We want to know at which strain along [111] under uniaxial stress the density of TaAg3 (Cu3Au type) comes to 12.340 g/cm³, allowing 0.010 g/cm³ either way. EAM calculations in LAMMPS 22 Jul 2025 will tell us. The available runs cover -1.5, 0, +1.5 and +3 %, and no other settings.

The calculation at +3 % comes out at 12.054 g/cm³. The current value is too low. We know that stretching a crystal usually lowers its density. That points to 0 % as the next setting, and it gives 12.252 g/cm³.

Fitting a straight line through the last two runs gives about -1.3 % for the target. The next run is therefore at -1.5 %, the nearest available setting, and gives 12.334 g/cm³. That meets the target of 12.340 g/cm³ within the tolerance, and the search ends.